**The lattice parameter a of NaCNO (R3m) as a function of pressure, with a search for a target value**

For NaCNO (R3m), I want the pressure that puts the lattice parameter a at 3.343 Å, within 0.010 Å. The runs use r2SCAN in VASP. Runs were possible only at 0, 2.5, 5 and 7.5 GPa, so the answer is limited to these settings.

At 0 GPa, the first result is 3.561 Å.

The value so far is too high. Since pressure usually shortens the lattice parameters, I moved to 5 GPa, which gave 3.344 Å.

It meets the target of 3.343 Å within the tolerance, so I made no further runs.